To find the biaxial strain in the (001) plane that brings the volume per atom of Ti2Ta2Si3Ge (Pmm2) to 15.587 Å³ (within 0.020 Å³), a series of PBEsol calculations was run in VASP. Runs are available only at 0, +1.2, +2.4 and +3.6 %.

Starting at 0 % yields 15.295 Å³. So far the value is too low, and stretching a crystal usually gives it more volume. On that basis +2.4 % is next. Outcome: 15.573 Å³. Since this is within tolerance, the search ends after two runs.